We look for a minimum optical phonon frequency of 78.45 cm⁻¹, within 2.00 cm⁻¹, among 10 crystals that contain copper. The minimum optical phonon frequency is calculated with N12 in VASP, one candidate at a time.

From earlier calculations, each candidate has a known volume per atom. The table collects them.

| candidate | structure | volume per atom (Å³) |
|---|---|---|
| BeCu3Te4 | P-43m | 23.844 |
| InCuSe2 | I-42d | 24.325 |
| Cu2ZnSnS4 | I-42m | 19.481 |
| InCuSe2 | P3m1 | 24.413 |
| InNiCuPd | Pmmm | 14.103 |
| BeCu3O4 | P-43m | 9.826 |
| NiCuPdSb | Pmmm | 14.174 |
| CuBC4N4 | P-43m | 15.537 |
| MgCu2GeSe4 | I-42m | 22.366 |
| Cu3Pd | I4/mmm | 12.477 |

Earlier results for crystals that contain copper link the two properties the opposite way: a larger volume per atom mostly comes with a lower minimum optical phonon frequency. This holds for crystals that contain copper, and we use it to guide the choice.

1. First candidate: Cu3Pd. Its minimum optical phonon frequency is 136.66 cm⁻¹.
2. The result is too high. We move to a larger volume per atom and take MgCu2GeSe4 (22.366 Å³). It gives 55.69 cm⁻¹.
3. From the last two results, a straight line points to a volume per atom of roughly 19.586 Å³. We take Cu2ZnSnS4, with 19.481 Å³, as the closest. It gives 79.08 cm⁻¹.

So the search ends here, after three runs. This is the crystal we wanted.